We searched among 11 crystals of space group P6_3mc for one with a minimum direct gap of 2.40 eV, within 0.03 eV, calculating the minimum direct gap with r2SCAN in VASP 6.6.1 for one candidate at a time. All calculations were performed on structures that had previously been relaxed with r2SCAN+D3(BJ). Each candidate's mean atomic mass was known beforehand and is given in the table below.

```
candidate,mean atomic mass (u)
SnSe2,92.22
SnS2,60.94
GaInSeS,73.89
In2SbI,119.58
GePBr,61.17
WTeSe,130.14
SnO2,50.24
In2TeSe,109.05
MoTeSe,100.84
GaSe,74.35
SnSeS,76.58
```

Earlier results for crystals of space group P6_3mc show that those with a higher mean atomic mass mostly have a smaller minimum direct gap, and this trend guided the choice among the candidates.

For the first candidate, SnSe2, we obtain a minimum direct gap of 1.03 eV.

The value falls short of the target, and we therefore selected SnS2, whose mean atomic mass of 60.94 u is lower. Its calculation gives 1.88 eV.

As the value lies below the target, the search continued with SnO2, which has a lower mean atomic mass of 50.24 u and gives 2.39 eV.

Its value matches the target of 2.40 eV within the tolerance, so this is the crystal that was sought.